Which of 11 crystals that contain caesium has a band gap within 0.1 eV of 2.1 eV? Candidates are calculated one by one with HSE06@PBE in GPAW 26.7.0. Geometries come from a prior relaxation with r2SCAN. Each candidate's mean atomic mass is known beforehand and is given in the table below.

| candidate | mean atomic mass (u) |
|---|---|
| Cs3BiCl6 (Fm-3m) | 82.04 |
| Cs2GeH6 (Fm-3m) | 38.28 |
| Cs5NaSe3 (P-62m) | 102.72 |
| Cs2CdSeSO6 (R3m) | 53.20 |
| Cs4CdAsP (R3m) | 107.14 |
| CsAuC2N2 (R-3) | 63.65 |
| CsPbBr3 (Pnma) | 115.96 |
| Cs2Pb2Br3Cl3 (Fmmm) | 102.63 |
| CsBrO3 (R3m) | 52.16 |
| CsAg2Cl3 (Cmcm) | 75.83 |
| CsHF2 (I4/mcm) | 42.98 |

The candidates are crystals that contain caesium. For such crystals that contain caesium, earlier results link a higher mean atomic mass with a smaller band gap in most cases. The choice relies on this link.

The first candidate is Cs4CdAsP, with a band gap of 1.2 eV. Below target. Next is Cs2Pb2Br3Cl3, chosen for its lower mean atomic mass (102.63 u), with the result 2.3 eV. Above target. Next is Cs5NaSe3, chosen for its higher mean atomic mass (102.72 u), with the result 2.0 eV. With this result the target of 2.1 eV is met, and the search stops after three runs.